Calculations with PBEsol in VASP 6.6.1 were used to find the share of P replaced by As at which GaPO4 (P3_121) attains a band gap of 3.37 eV, within 0.07 eV. No settings other than 0, 33.3, 66.7 and 100 % can be used in the calculations.

Initially, a value of 3.72 eV was obtained at 33.3 %. The result exceeds the target. Since one run cannot indicate the direction, a further run was made at 66.7 %, which yielded 3.37 eV. The target of 3.37 eV was thus met within the tolerance, and no further runs were made.